The target is a volume per atom of 25.18 Å³ for BaAg2Se2 (I4/mmm), to within 0.06 Å³. Runs with PBE in GPAW 26.7.0 at different values of the biaxial strain in the (001) plane are used to locate it. We were able to run the calculations at -2, -1, 0, +1 and +2 %, and at no other settings.

Starting at 0 %, we obtain 25.50 Å³.

With the value too high, the choice of the next setting follows from the fact that stretching a crystal usually gives it more volume. Accordingly, −1 % is tried next, and it yields 25.21 Å³.

This is within the tolerance, and the search ends with two runs in total.